Which of 10 crystals that contain silicon has a maximum zone-centre phonon frequency without LO shift of 1251.86 cm⁻¹, within 30.00 cm⁻¹? We calculated the maximum zone-centre phonon frequency without LO shift with PBEsol in Quantum ESPRESSO, one candidate at a time.

For all candidates, the mean atomic mass is known in advance, as listed below.

```
candidate  structure  mean atomic mass (u)
ZrSiGe4N8        R3m                 37.28
Si3PbC4         P3m1                 42.44
MgSiN2        Pna2_1                 20.10
CaSi2           R-3m                 32.08
TiSiN2O           Cc                 23.99
ZrSiO4         F-43m                 30.55
Si3N4         P6_3/m                 20.04
MgSiAs2       Pna2_1                 50.56
Hf2TiSiO8       Cmm2                 46.74
Li2SiN2       I4/mmm                 14.00
```

Earlier results for crystals that contain silicon show that those with a higher mean atomic mass mostly have a lower maximum zone-centre phonon frequency without LO shift. This trend was used to guide the choice among the candidates.

The search started with TiSiN2O, whose maximum zone-centre phonon frequency without LO shift comes out as 949.50 cm⁻¹.

As the result falls short of the target, we turned to a crystal with a lower mean atomic mass, namely Li2SiN2 (14.00 u), which yields 1258.05 cm⁻¹.

As this value matches the target within the tolerance, the search ends with this crystal, after two runs in total.